# MnZnAlCu (P4mm): finding the pressure that gives the wanted Fermi velocity

The question here is which pressure gives MnZnAlCu (P4mm) a Fermi velocity of 4.21 ×10⁵ m/s, within 0.01 ×10⁵ m/s. I calculated it with LDA in GPAW. Structure relaxation was done earlier with PBE, and I kept those structures here. The only settings available for runs are 0, 4, 8 and 12 GPa.

First run: 4 GPa, result 4.25 ×10⁵ m/s. The result is too high. I made a second run at 8 GPa to find the direction, and it gives 4.21 ×10⁵ m/s. That is within the tolerance, so the search ends here.